Aim: find the share of Zn replaced by Cd at which ZnS (zinc blende) has a density of 4.32 g/cm³ (tolerance 0.03 g/cm³). Method: LDA, run in VASP 6.6.1. The available settings are 0, 25, 50, 75 and 100 %. No runs are possible between or beyond them.

Starting at 100 % gives 4.99 g/cm³.

An end setting was used first and its value is too high. Only one side is left to search, and 50 % comes next, with 4.73 g/cm³.

Still short of the target after the last step, so further in the same direction, to 25 %. Result: 4.55 g/cm³.

The change was in the right direction but too small. Continued to 0 %, which gives 4.34 g/cm³.

This is close enough to 4.32 g/cm³, so the search ends here, after four runs.